Target transverse strain of CdSbS2Br (C2/m): scan over strain along [100] under uniaxial stress

The question was at which strain along [100] under uniaxial stress the transverse strain of CdSbS2Br (C2/m) would come to 0.79 %, with a tolerance of 0.07 %. Calculations with PET-MAD-S 1.6 in UPET 0.3.1 were used to answer it. Runs were limited to -3, -1.5, +1.5 and +3 %, and the answer was sought among these settings only.

A first run was made at -1.5 %. It gave 0.37 %. The next setting followed from physics: a crystal that is stretched in one direction usually shrinks across it. As the value was too low, we ran -3 %, which gave 0.76 %. This met the requirement, and no further runs were made.